### The biaxial strain in the (001) plane at which HfSiSnO6 (P2) attains a prescribed density

The aim is to find the biaxial strain in the (001) plane at which the density of HfSiSnO6 (P2) reaches 3.778 g/cm³ within 0.006 g/cm³. Each run uses PBE in VASP. Only the settings -2, -1, 0, +1 and +2 % are available for calculation.

At 0 %, the first run yields 3.811 g/cm³.

The search has so far given a value that is too high. We used the fact that stretching a crystal usually lowers its density to choose the next setting. That setting is +2 %. The result is 3.752 g/cm³.

A straight line through the last two runs reaches the target at about +1.1 %. The nearest available setting is +1 %, which gives 3.780 g/cm³.

This is within the tolerance. The search is complete.